The surface energy of films that contain lanthanum: a search for a target value

Out of 13 films that contain lanthanum, we look for a crystal whose surface energy comes to 1.17 J/m², allowing 0.04 J/m². Its surface energy is computed candidate by candidate with PET-OMat-S in UPET 0.3.1. Before the search begins, it helps to recall the mean nearest-neighbour distance of each candidate, which earlier calculations have already provided. These values are given in the following table.

```
candidate         crystal structure    film  mean nearest-neighbour distance (Å)
LaPt2SiGe(010)                 Pmm2  10.8 Å                                 2.60
LiLa2RuO6(010)               P2_1/c   8.7 Å                                 2.02
LaFe2P2(101)                 I4/mmm   3.6 Å                                 2.36
LaP(001)                  rock salt  18.1 Å                                 2.97
SrLaBi(100)                  I4/mmm   7.3 Å                                 3.40
LaCo2P2(101)                 I4/mmm   7.1 Å                                 2.32
LaCuO2(11-20)                  R-3m   9.6 Å                                 1.94
La2MgTiO6(11-20)                R-3  11.1 Å                                 2.04
LaPtGe(110)                  I4_1md   7.6 Å                                 2.67
LaNiBi(110)            half-Heusler   7.0 Å                                 2.74
RbKLa2Te4(010)                 C2/m   4.7 Å                                 3.20
La2CoRuO6(010)               P2_1/c   8.6 Å                                 2.06
LaIr2Si2(100)                I4/mmm   6.2 Å                                 2.54
```

The choice of candidates is guided by what earlier results show for films that contain lanthanum, namely that those with a larger mean nearest-neighbour distance mostly have a lower surface energy. The search begins with LaPt2SiGe(010), which yields 0.91 J/m². The result falls short of the target. We therefore choose LaCo2P2(101), with its smaller mean nearest-neighbour distance of 2.32 Å, and the calculation gives 1.15 J/m². Because this result meets the target of 1.17 J/m² within the tolerance, this crystal is the one the search was after.